# Locating the biaxial strain in the (010) plane at which Sn2SeS (Pmn2_1) attains a prescribed band gap

This section follows a search for the biaxial strain in the (010) plane that gives Sn2SeS (Pmn2_1) a band gap of 0.87 eV, within 0.03 eV, the band gap being calculated with optB88-vdW in VASP 6.6.1. Before these calculations were made, the structures had been relaxed with a different method, rev-vdW-DF2. Runs are possible at no settings other than -2, -1, 0, +1 and +2 %, so the question can be answered only to within the spacing of this set.

The search opens with a run at 0 %, which gives 0.66 eV.

Being too low, this calls for a change of setting, but its direction cannot be told from one run. A second run at −2 % gives 0.32 eV.

On a linear estimate based on the last two runs the target lies at roughly +1.2 %. Of the settings available, +1 % comes closest, and there the result is 0.78 eV.

Taking the last two results as lying on a straight line gives an estimate of about +1.6 % for the target. The closest setting available is +2 %, where the calculation gives 0.89 eV.

This meets the target 0.87 eV within the tolerance, which concludes the search after four runs.